The aim here is to find at which biaxial strain in the (0001) plane the volume per atom of Zn3HgS4 (P3m1) comes to 21.51 Å³, within 0.04 Å³. I answer this with PBE calculations in VASP 6.6.1. Calculations can be carried out only at the following settings: -1.5, -0.75, 0, +0.75 and +1.5 %.

I began at 0 % and obtained 21.75 Å³. The value obtained so far was too high. Since stretching a crystal usually gives it more volume, I chose -0.75 % as the next setting, which gave 21.52 Å³. The result agrees with the target within the tolerance, and the search was complete after two runs.